Locating the biaxial strain in the (110) plane at which RbLaTa2O7 (P4/mmm) attains a given volume per atom

Using r2SCAN in VASP, we determined the biaxial strain in the (110) plane required for the volume per atom of RbLaTa2O7 (P4/mmm) to equal 16.07 Å³ within 0.03 Å³. Runs are available at 0, +1, +2 and +3 % and at no other settings.

At 0 %, the initial run gave a value of 15.39 Å³. It is known that stretching a crystal usually gives it more volume. With the current value too low, the search moved to +1 %, where the result was 15.61 Å³. From a linear estimate through the last two runs, the target should be reached at roughly +3.1 %. At +3 %, the closest accessible setting, the value was 16.06 Å³. The result is within the tolerance, and no further runs were needed. In total the search took three runs.